This search looks for the biaxial strain in the (0001) plane at which the density of Sc2TiAgN4 (P-6m2) comes to 5.011 g/cm³, within 0.005 g/cm³. Each run uses PBEsol in GPAW 26.7.0. Only the values -1.5, -1, -0.5 and 0 % can be sampled in the calculations.

We start at 0 %. The result is 4.919 g/cm³. The value is too low at this point. We moved to −1 %, since stretching a crystal usually lowers its density. The new value is 4.981 g/cm³.

A linear estimate from the last two runs puts the target near −1.48 %. The closest setting is −1.5 %. It gives 5.013 g/cm³. This is within the tolerance of the target. The search ends here.